We search for the pressure that brings the Fermi velocity of LiMg (CsCl type) to 9.28 ×10⁵ m/s within 0.01 ×10⁵ m/s, using PBE in ABINIT. The setup permits calculations at 0, 1.5, 3 and 6 GPa and at no other settings.

A first calculation at 0 GPa returns 9.19 ×10⁵ m/s. The search opens at the extreme end of the range, and the result there is too low. That leaves settings on one side only. We run 3 GPa next and obtain 9.28 ×10⁵ m/s. This is close enough to 9.28 ×10⁵ m/s to meet the tolerance, so no further runs follow.